## Locating a crystal with a set transverse speed of sound among crystals of space group P6_222

Calculations with r2SCAN in the unnamed code are made for one candidate at a time to find which of 11 crystals of space group P6_222 has a transverse speed of sound of 5.049 km/s to within 0.100 km/s.

Candidates and their known mean atomic masses:

| candidate | mean atomic mass (u) |
|---|---|
| TaSi2 | 79.04 |
| MoSn2 | 111.12 |
| WGe2 | 109.70 |
| WSi2 | 80.00 |
| ZnTe | 96.49 |
| VSi2 | 35.70 |
| MoPb2 | 170.12 |
| NbPb2 | 169.10 |
| MoSi2 | 50.71 |
| NbGe2 | 79.39 |
| NbSi2 | 49.69 |

Earlier results for crystals of space group P6_222 show that those with a higher mean atomic mass mostly have a lower transverse speed of sound. This guides the choice of candidates.

The first candidate is NbGe2. Its transverse speed of sound comes out as 3.808 km/s.

The result is too low. VSi2, with a lower mean atomic mass (35.70 u), follows and gives 5.857 km/s.

A straight line through the last two results puts the target at a mean atomic mass of about 52.93 u. Of the remaining candidates, MoSi2 (50.71 u) is nearest. It gives 5.101 km/s.

This crystal meets the target, and no further candidates need to be checked.